**Target minimum direct gap in crystals that contain zinc: candidate search**

The question is which of 8 crystals that contain zinc reaches a minimum direct gap of 5.1 eV within 0.1 eV. Calculations with PBE0@PBE in GPAW 26.7.0 address one candidate at a time. The crystal structures were relaxed beforehand with PBEsol. Known mean atomic mass for all candidates:

```
candidate   structure  mean atomic mass (u)
Zn4SeS3            Pm                    55
Zn2AlIn3O8       R-3m                    45
MgZnO2          P-4m2                    30
MgZnAl4O8       F-43m                    23
Zn2In2O5     P6_3/mmc                    49
CdZnS2             Pm                    60
ZnCd3HgTe5         Cm                   124
Zn6CdHgS8        P3m1                    60
```

For crystals that contain zinc, earlier results indicate that minimum direct gaps mostly fall as mean atomic masses rise. Candidates are chosen accordingly. Zn2In2O5 is calculated first: 3.2 eV. The value is too low. MgZnAl4O8, with a lower mean atomic mass of 23 u, comes next and gives 7.1 eV. By a linear estimate from the last two results, the target lies at about 36 u in mean atomic mass. Next is MgZnO2 (30 u): 4.5 eV. In total, three runs were made. The wanted mean atomic mass was expected between 23 u and 30 u, judging by the results and the rule that directed the search. The untried candidates all lie outside this range. The closest result belongs to MgZnO2: 4.5 eV.